At what thickness of a film with (100) faces does the surface energy of VO2 (P4_2/mnm) reach 0.708 J/m², within 0.002 J/m²? This is determined by calculations with PBEsol in GPAW. The available settings are limited to 4.5, 6.8, 9.1 and 11.3 Å, and no runs can be made at other values.

A first run is made at 11.3 Å. It gives 0.704 J/m². The first value, obtained at the extreme setting, falls short of the target. Only one side is left open, and the next run, with 9.1 Å, gives 0.709 J/m². This value meets the tolerance, and no further runs are needed.